Among 15 crystals of two elements we look for a crystal whose effective electron mass is 0.26 mₑ to within 0.02 mₑ. Each candidate is calculated separately with r2SCAN, using VASP 6.6.1. The structures used here come from an earlier relaxation with PBEsol.

The minimum direct gap of each candidate is known from earlier calculations and is listed below.

| candidate | minimum direct gap (eV) |
|---|---|
| BaTe (rock salt) | 2.21 |
| ZnSe (R3m) | 1.95 |
| Ga2O3 (Ia-3) | 3.25 |
| In2O3 (Pbcn) | 1.56 |
| SiO2 (P1) | 6.31 |
| AlN (wurtzite) | 4.85 |
| PdAs2 (C2/c) | 0.66 |
| WS3 (P2_1/c) | 1.09 |
| Si3C5 (P-43m) | 1.72 |
| SiGe (Imm2) | 0.61 |
| Y2O3 (Ia-3) | 4.78 |
| SiO2 (Fddd) | 6.31 |
| Sn3N4 (P31c) | 0.74 |
| Sc2O3 (R3m) | 4.09 |
| MgSe (wurtzite) | 3.35 |

For crystals of two elements, earlier results indicate that a larger minimum direct gap mostly goes with a larger effective electron mass. The search uses this relation.

We start with WS3, which gives 0.43 mₑ. The last value is too high. Choosing a smaller minimum direct gap leads to SiGe, with a minimum direct gap of 0.61 eV, which gives 0.26 mₑ. Its result lies within the tolerance, so this is the crystal that was looked for.